Out of 10 crystals that contain nickel, one is sought whose Debye temperature equals 629.47 K within 10.00 K. The Debye temperature is computed candidate by candidate with PBE in the unnamed code. The following table gives the known mean atomic mass of each candidate.

| candidate | structure | mean atomic mass (u) |
|---|---|---|
| TiAlNi2 | Heusler | 48 |
| NiPtRh2Pb8 | P422 | 176 |
| NiRhPb4 | I422 | 165 |
| FeCo2Ni | P4/mmm | 58 |
| HfNiO3 | R-3 | 57 |
| Zn2NiCu | Pmmm | 63 |
| RbKNiO2 | Cmcm | 43 |
| YNiSb | half-Heusler | 90 |
| Al8Fe4CoNi3 | Pm-3m | 42 |
| Ti4CrFe2Ni | R3m | 52 |

Among crystals that contain nickel, a higher mean atomic mass mostly goes with a smaller value of the Debye temperature, according to earlier results. The search uses this relation.

Ti4CrFe2Ni is calculated first. The result is 470.79 K.

The value falls short of the target, so the search moves to a lower mean atomic mass. The next candidate, Al8Fe4CoNi3, has 42 u. It yields 622.97 K.

This is the crystal that was looked for. No further candidate needs to be examined.